Dependence of the maximum zone-centre phonon frequency without LO shift of NbN (rock salt) on pressure

The question is which pressure brings the maximum zone-centre phonon frequency without LO shift of NbN (rock salt) to 420.0 cm⁻¹, within 0.8 cm⁻¹. It is answered by PBEsol calculations carried out with VASP 6.6.1. Runs are available at 0, 1.5, 3 and 4.5 GPa and at no intermediate or further settings.

The first calculation is done at 0 GPa and gives 408.6 cm⁻¹. The first run used a setting at one end of the available range, and the result was too low. Only settings on one side are therefore left, and 3 GPa was run next. It gave 419.9 cm⁻¹. This meets the target within the tolerance. The search stops here, with two runs made in total.